**A search over the share of O replaced by N for a target lattice parameter a in ScInSi2O7 (C2)**

The aim is a lattice parameter a of 6.571 Å for ScInSi2O7 (C2), within 0.002 Å, by changing the share of O replaced by N. Each setting was calculated with PBEsol, using VASP. Since the calculations can only be done at 0, 4.76, 7.14 and 14.29 %, the question really comes down to which of these settings gets closest.

Starting at 4.76 %, the value is 6.588 Å.

Too high so far. To see which way the value moves, a second run was made at 7.14 %, with the result 6.598 Å.

From the last two runs, a linear estimate gives about 0.7 %. Taking the nearest available setting, 0 %, the result is 6.571 Å.

Since this is within the tolerance, the search is finished, with three runs in total.

The table below collects all of these runs, in the sequence in which they were carried out.

```
share replaced (%),a (Å)
4.76,6.588
7.14,6.598
0,6.571
```